Using VASP with r2SCAN, we search for the strain along [100] under uniaxial stress at which the minimum direct gap of BaTiO3 (P4mm) equals 2.732 eV, allowing 0.009 eV. Runs can be performed at -2, -1, 0, +1 and +2 %, but not at any intermediate setting.

Our first run is at −1 % and gives 2.687 eV. The value is below the target. A second run at −2 % is needed to find the direction, and gives 2.734 eV. This matches the target of 2.732 eV within the tolerance, so the search ends.